We look for the biaxial strain in the (010) plane that brings the volume per atom of TiWSi2 (Pmn2_1) to 13.70 Å³, with a tolerance of 0.02 Å³, using LDA calculations in SIESTA. The set of available settings is limited to -3.6, -2.4, -1.2 and 0 %.

Starting at 0 %, we obtain 14.01 Å³. At this stage the value is too high. We know that stretching a crystal usually gives it more volume, so we move to −2.4 % and obtain 13.69 Å³. This is within the tolerance, so the search stops here. If we interpolate between the runs, exactly 13.70 Å³ corresponds to about −2.33 %.